**Solution: the pressure needed for a given volume per atom of InTlPN (R3m)**

At which pressure does the volume per atom of InTlPN (R3m) reach 20.5 Å³, within 0.1 Å³? Calculations with PBEsol in the unnamed plane-wave code answer this. Calculations can only be carried out at the following settings: 0, 1.5, 3 and 6 GPa.

Starting at 6 GPa, we obtain 19.6 Å³. The value so far is too low. Since pressure lowers the volume per atom, the next setting to try is 3 GPa, which gives 20.2 Å³.

A straight line through the last two runs reaches the target at about 1.5 GPa. The nearest available setting is 1.5 GPa, which gives 20.5 Å³. This meets the target of 20.5 Å³ within the tolerance, and the search ends.